At what biaxial strain in the (001) plane does K2NaMnF6 (I4/mmm) reach a band gap of 0.66 eV, to within 0.02 eV? I run PBE calculations in VASP to answer that. Keep in mind that the setup allows -2.4, -1.2, 0, +1.2 and +2.4 % and nothing else.

Starting at 0 %, I get a value of 0.53 eV.

The value is too low. With only one run I cannot tell the direction, so I try -2.4 % next and get 0.70 eV.

The results at -2.4 % and 0 % lie on either side of the target, so -1.2 % is next. It gives 0.61 eV.

Although 0.66 eV falls between the results for the neighbouring settings -2.4 % and -1.2 %, neither of them comes within the tolerance, so the search ends without a match. Of the two, -2.4 % comes closest with 0.70 eV, and interpolating linearly between them puts the target near -1.9 %.